Searching crystals of three elements for a target effective electron mass

Among 10 crystals of three elements, one with an effective electron mass of 0.49 mₑ (tolerance 0.02 mₑ) is sought. Each candidate is calculated separately, PBE+SOC in SIESTA. Before the calculations, each structure was relaxed using PBE.

Each candidate's band gap is already known from earlier calculations, as listed below.

```
candidate                  band gap (eV)
Be2Cd3S5 (R3m)                       1.7
Al4Sb3As (P-43m)                     0.7
SiPbO3 (cubic perovskite)            1.2
Cd4SeS3 (R3m)                        0.7
Zn4SeS3 (R3m)                        1.6
AlGa3O6 (Cm)                         2.3
HgSO4 (F-43m)                        1.8
KAlF4 (I-4m2)                        6.4
KScF4 (I-4m2)                        6.0
GaB3P4 (P-43m)                       0.4
```

The choice of candidates follows a trend seen earlier for crystals of three elements. Those with a larger band gap mostly have a larger effective electron mass.

The search starts at SiPbO3, which gives an effective electron mass of 0.28 mₑ.

Too low, so a crystal with a larger band gap is next: HgSO4 (band gap 1.8 eV). It gives 0.48 mₑ.

This crystal matches the target within the tolerance, which ends the search after two runs.